# Finding the biaxial strain in the (010) plane that gives CuHg3S4 (Pmm2) a set strain normal to the plane

At which biaxial strain in the (010) plane does CuHg3S4 (Pmm2) reach a strain normal to the plane of 1.0 %, within 0.2 %? PBEsol calculations in VASP 6.6.1 answer this. The available settings are -2, -1, +1 and +2 %, and no others.

First, at +1 %, the result is -1.0 %. The current value is too low. As a crystal that is stretched in a plane usually gets thinner across it, -1 % is the setting to try next. It gives 1.0 %. The target of 1.0 % is met within the tolerance, and the search stops here.